# Mo2N (R-3m): the biaxial strain in the (0001) plane at which a target mean nearest-neighbour distance is reached

It is to be determined at which biaxial strain in the (0001) plane a mean nearest-neighbour distance of 2.1407 Å ± 0.0005 Å is obtained for Mo2N (R-3m). PET-OMat-S calculations are run in UPET for this. No settings other than -2.25, -1.5, -0.75 and 0 % are accessible for the runs.

The search is started at 0 %, where 2.1505 Å results. It is known that stretching a crystal usually moves its atoms apart. With the current value too high, the search was therefore moved to -0.75 %, which gave 2.1467 Å. From a straight line through the last two results, the target is expected near -1.93 %. The run is made at -2.25 % and gives 2.1407 Å. This result is accepted, as it falls within the tolerance of the target. The search required three runs.